Maximum zone-centre phonon frequency without LO shift of MgO (rock salt) as a function of pressure

For MgO (rock salt), we look for the pressure that brings the maximum zone-centre phonon frequency without LO shift to 410.08 cm⁻¹, to within 1.00 cm⁻¹, using PBEsol calculations in VASP. The available settings are limited to 0, 1.5, 3 and 4.5 GPa.

The first run, at 0 GPa, gives 393.08 cm⁻¹. Run one used an extreme setting, and its value was too low. That leaves settings on one side only, and 3 GPa comes next, giving 409.95 cm⁻¹. This is close enough to 410.08 cm⁻¹, and the search ends.